The aim is the strain along [100] under uniaxial stress at which V2O5 (P2_1/m) has a minimum direct gap of 3.200 eV (tolerance 0.006 eV). Runs were done with HSEsol in VASP. The input structures are r2SCAN+D3(BJ)-relaxed. There are no runs outside -1.2, 0, +1.2 and +2.4 %, so intermediate settings cannot be checked.

First run, at 0 %: 3.156 eV.

The value is below target. To find the direction, a second run at +1.2 % gives 3.200 eV.

That is close enough to 3.200 eV to be within the tolerance, so no further runs are needed.